Here we search for the strain along [100] under uniaxial stress that gives NaZnP2HO7 (P-1) a transverse strain of -0.94 %, within 0.10 %. Each run is a calculation with PBE in GPAW. Only the settings -3, -1.5, +1.5 and +3 % can be used for the runs, so we have to pick from this list.

The calculation at -1.5 % comes first and gives 0.62 %. So far the value is too high. Here some physics helps: a crystal that is stretched in one direction usually shrinks across it. Following that, we try +3 % and get -0.93 %. Good, that lies within the tolerance of the target value. The search ends here.